We want the biaxial strain in the plane normal to [001] at which the volume per atom of YN (rock salt) comes to 14.26 Å³, give or take 0.03 Å³. Calculations with r2SCAN in the unnamed code should tell us. The choice is restricted to the settings we can actually run, which are -3, -2, -1.5, -1, -0.5 and 0 %.

At 0 %, the first result is 14.67 Å³. So far the result is too high. We know that stretching a crystal usually gives it more volume, so that points to -1.5 % as the next setting. It gives 14.34 Å³.

A straight line through the last two runs reaches the target at about -1.86 %. The nearest available setting is -2 %, which gives 14.24 Å³. The search ends here, since this is within the tolerance. Total: three runs.

Here is the full list of runs described above, in order:

| strain (%) | volume per atom (Å³) |
|---|---|
| 0 | 14.67 |
| -1.5 | 14.34 |
| -2 | 14.24 |